## Choosing among crystals of space group P6_3mc to match a set transverse speed of sound

Which of 17 crystals of space group P6_3mc has a transverse speed of sound of 2.947 km/s, to within 0.090 km/s? Calculations with PET-OMat-S in UPET 0.3.1, one candidate at a time, answer this.

We already have the mean atomic mass for all the candidates. It is given in the table below.

| candidate | mean atomic mass (u) |
|---|---|
| SnC | 65.4 |
| ScGaAu | 103.9 |
| Ga2InAs3 | 79.8 |
| AlGaInAs3 | 72.7 |
| HfNiGe | 103.3 |
| Li2SeS | 31.2 |
| CaGe2 | 61.8 |
| VGaC2 | 36.2 |
| ZnS | 48.7 |
| Na6MnO4 | 23.4 |
| TiGeC2 | 36.1 |
| AlGaInN3 | 42.3 |
| CaAuSb | 119.6 |
| ZnBeS2 | 34.6 |
| GePb3C2 | 119.7 |
| Si2GeC3 | 27.5 |
| LuScOs4 | 163.5 |

Previous results for crystals of space group P6_3mc point to a trend: a higher mean atomic mass mostly comes with a lower transverse speed of sound. The search follows this trend.

We start with LuScOs4, which gives 1.964 km/s. Too low, then, so we look for a lower mean atomic mass and pick CaAuSb (119.6 u). The result is 1.754 km/s. For CaAuSb, the result moves away from the target, which the rule of thumb did not lead us to expect. Other factors besides the mean atomic mass must play a part, so the search goes on. Since the value is too low, a crystal with a lower mean atomic mass comes next. That is Ga2InAs3, at 79.8 u, and it yields 2.476 km/s. The last two results, taken on a straight line, reach the target at a mean atomic mass of approximately 53.8 u. The candidate closest to this value is ZnS (48.7 u), for which the result is 2.935 km/s. The target is reached with ZnS, at 2.935 km/s. The search took four runs.